We want the density of ScAuGe (P6_3mc) at 10.04 g/cm³, within 0.02 g/cm³, and need the biaxial strain in the (0001) plane that gets us there. Method: PBEsol, program: Quantum ESPRESSO. The available settings are limited to -4.5, -3, -1.5 and 0 %, and the answer must be sought among these.

The first run, at 0 %, gives 9.57 g/cm³.

With the value too low and knowing that stretching a crystal usually lowers its density, we step over to -1.5 %. That run gives 9.74 g/cm³.

Going by a linear estimate, about -4.1 %. The nearest setting is -4.5 %, giving 10.04 g/cm³.

Close enough to 10.04 g/cm³, so we're done.